# Tuning the volume per atom of Al2SbP (R3m) through the strain along [0001] under uniaxial stress

The volume per atom of Al2SbP (R3m) should come to 24.95 Å³, within 0.02 Å³. The question is which strain along [0001] under uniaxial stress achieves this, and PBE calculations in CP2K 2026.2 settle it. The calculations could be run only at -3, -2, -1 and 0 %.

The first run, at -1 %, gives 25.25 Å³. The value stands too high at this point. Because stretching a crystal usually gives it more volume, the right move is clear. The search goes to -2 %. There it finds 25.10 Å³.

The last two runs define a straight line. It hits the target at roughly -3.0 %. At -3 %, the nearest setting, the value is 24.95 Å³. The search ends at -3 %, with a value of 24.95 Å³. It met the target after three runs.

The table below lists every run described above, in the order in which it was made.

```
strain (%)	volume per atom (Å³)
-1	25.25
-2	25.10
-3	24.95
```